Objective: the biaxial strain in the (0001) plane at which ZnO (wurtzite) has a density of 5.59 g/cm³, to within 0.01 g/cm³. Method: PBEsol as implemented in VASP 6.6.1. Calculations are available only at the following settings: 0, +1.2, +2.4 and +3.6 %.

An initial run at +2.4 % gives 5.57 g/cm³.

It is known that stretching a crystal usually lowers its density. As the value so far is too low, the search moves to +1.2 %, which gives 5.63 g/cm³. Neither +1.2 % nor +2.4 %, two neighbouring settings whose results enclose the target of 5.59 g/cm³, comes within the tolerance. +2.4 % is closest, with 5.57 g/cm³. By linear interpolation, the target would be reached at about +2.0 %.